### Which pressure brings Si2CO6 (C2) to the wanted band gap

At which pressure does Si2CO6 (C2) reach a band gap of 6.39 eV, within 0.02 eV? I worked this out with PBEsol calculations in VASP 6.6.1. For the setting itself, the options are limited to 0, 2.5, 5 and 10 GPa.

First I tried 2.5 GPa and got 6.26 eV. Since the value was too low and a single run gives no direction, I tried 5 GPa next and got 6.39 eV. This lands close enough to the target of 6.39 eV, and the search ended after two runs.